## Search among crystals of three elements for a given mean nearest-neighbour distance

Sought: which of 15 crystals of three elements has a mean nearest-neighbour distance of 2.31 Å, within 0.04 Å. The mean nearest-neighbour distance is calculated with revPBE in GPAW, one candidate at a time. The mean atomic mass of each candidate is already known and is listed below.

```
candidate         structure  mean atomic mass (u)
TiSiO4                 Cmmm                  23.3
AlBAs2                P-4m2                  46.9
TiSnO4                 Cmmm                  38.4
AlInO3                 R-3c                  38.0
LaCo2Si2             I4/mmm                  62.6
InAlSb2                 R3m                  96.3
LiNbO3                  R3c                  29.6
ZrSiO4             I4_1/amd                  30.6
LaYO3                  P3m1                  55.2
CsPbI3     cubic perovskite                 144.2
Co2NiSi6             I4/mmm                  38.3
Mg4SiGe              P4/mmm                  33.0
Zn2TeSe                P3m1                  84.3
AlCu2Ag               F-43m                  65.5
BiHS                 P4/nmm                  80.7
```

Among crystals of three elements, a higher mean atomic mass has mostly gone with a larger mean nearest-neighbour distance in earlier results. The choice is guided by this.

First candidate: LaCo2Si2. Result: 2.48 Å.

To bring the result down, AlBAs2 is calculated next, with a lower mean atomic mass of 46.9 u. It gives 2.25 Å.

A straight line through the last two points meets the target at a mean atomic mass of about 51.0 u. LaYO3 is taken as nearest, at 55.2 u, and gives 2.34 Å.

The target of 2.31 Å is met by this crystal. The search is complete after three runs.